Here the question is at which share of Ta replaced by V the maximum zone-centre vibration frequency of TaB2 (P6/mmm) comes to 822.8 cm⁻¹ (within 6.0 cm⁻¹). Calculations with PBEsol in VASP provide the answer. Runs are available at 0, 33.3, 66.7 and 100 % and at no other settings.

The first run, at 100 %, gives 941.3 cm⁻¹. Because the first run was already at a limit of the range and came out too high, the remaining choices all fall on one side. 33.3 % was next in line and produced 879.4 cm⁻¹. The last step went the right way but not far enough, so we continued to 0 %. This gives 819.6 cm⁻¹. The value 819.6 cm⁻¹ at 0 % is close enough to 822.8 cm⁻¹, which completes the search in three runs.

We list the complete sequence of runs below, from first to last.

```json
[
  {"share replaced (%)": 100, "max. vibration at Γ (cm⁻¹)": 941.3},
  {"share replaced (%)": 33.3, "max. vibration at Γ (cm⁻¹)": 879.4},
  {"share replaced (%)": 0, "max. vibration at Γ (cm⁻¹)": 819.6}
]
```